Which of 10 crystals of four elements has a bulk modulus of 66.60 GPa within 5.00 GPa? Candidates are calculated one after the other with PET-OMat-S+D3(BJ) in UPET. Values of volume per atom for each candidate, from earlier calculations, are listed below.

| candidate | volume per atom (Å³) |
|---|---|
| Ga4B2Sb3As3 (P3m1) | 22.47 |
| AlGaIn4Sb6 (Cm) | 32.94 |
| GaIn3Se2S2 (Pm) | 26.48 |
| ScGaInN3 (P3m1) | 11.16 |
| AlIn3Sb3As (R3m) | 31.76 |
| AlGa2In3N6 (P3m1) | 13.40 |
| Ga5InBi3As3 (P3m1) | 28.49 |
| Al2In5As6P (Imm2) | 26.35 |
| AlGa2AsP2 (Cm) | 21.04 |
| Mg5PbTe2Se4 (Cm) | 29.23 |

The selection uses a trend from earlier results for crystals of four elements: where the volume per atom is larger, the bulk modulus is mostly lower.

First run: Mg5PbTe2Se4, with a bulk modulus of 34.97 GPa.

Too low. Moving to a smaller volume per atom, the next run is GaIn3Se2S2 (volume per atom 26.48 Å³), with a result of 29.26 GPa.

The result for GaIn3Se2S2 moved away from the target, contrary to the rule of thumb, so the volume per atom is not the only factor. The search continues. Since the value is below the target, AlGa2AsP2 is chosen next for its smaller volume per atom of 21.04 Å³. It yields 78.29 GPa.

The linear estimate is a volume per atom of about 22.34 Å³. Among the candidates not yet calculated, Ga4B2Sb3As3 is closest with 22.47 Å³. It gives 63.87 GPa.

This meets the target of 66.60 GPa, so the search ends with this crystal after four runs.